Target: a shear modulus of 15 GPa for Li (fcc), within 1 GPa. Setting varied: share of Li replaced by Cu. Method: PET-OMAD-S in UPET 0.3.1. For this question, the choice is limited to 0, 25, 50, 75 and 100 %, since those are the only settings at which runs are possible.

The first run, at 25 %, gives 12 GPa.

The value is below the target. With only one point we cannot tell the direction, so we try 75 %, which gives 42 GPa.

The runs at 25 % and 75 % fall on either side of the target. The next run, at 50 % between them, yields 15 GPa.

This falls inside the tolerance, so no further runs are needed. In total the search took three runs.